The task is to find, among 9 crystals of space group P-3m1, one with a mean nearest-neighbour distance of 2.61 Å within 0.01 Å. Candidates are calculated one by one with rVV10 in the unnamed plane-wave code.

Known values of the mean atomic mass for all candidates:

| candidate | mean atomic mass (u) |
|---|---|
| TiMo2Sn2S10 | 53.2 |
| AlBP2 | 24.9 |
| W2Se3S | 106.1 |
| ZrHf2VSe8 | 94.2 |
| Sc2CCl2 | 34.6 |
| Pb2Bi2Te5 | 163.4 |
| ZrSnS4 | 56.4 |
| CrGa2S4 | 45.7 |
| ZrSn3S8 | 58.7 |

Earlier results for crystals of space group P-3m1 show that those with a higher mean atomic mass mostly have a larger mean nearest-neighbour distance. This guides the choice among the candidates.

The calculation for Pb2Bi2Te5 comes first and yields 3.13 Å. To lower the result, a crystal with a lower mean atomic mass is taken: ZrSn3S8 (58.7 u). Its result is 2.61 Å. Its result meets the target of 2.61 Å within the tolerance, and the search among the crystals ends.